# Finding the pressure that gives Y3ZnTlP4 (P-43m) a chosen lattice parameter a

The aim is to find the pressure at which the lattice parameter a of Y3ZnTlP4 (P-43m) reaches 6.2877 Å, within 0.0070 Å. Calculations with PET-OMAD-S in UPET 0.3.1 answer this. The search is restricted to 0, 1, 2 and 3 GPa, since runs are possible at these settings alone.

The search begins at 0 GPa, which gives 6.3900 Å. The last result was too high. The correction follows from the fact that pressure usually shortens the lattice parameters. The next run was made at 1 GPa. This gave 6.3393 Å. A straight line through the last two runs reaches the target at about 2.0 GPa. The nearest available setting is 2 GPa, which gives 6.2913 Å. This result lies within the tolerance, so the search ends here.

All runs are collected in the following table. They appear in the order in which they were carried out.

| pressure (GPa) | a (Å) |
|---|---|
| 0 | 6.3900 |
| 1 | 6.3393 |
| 2 | 6.2913 |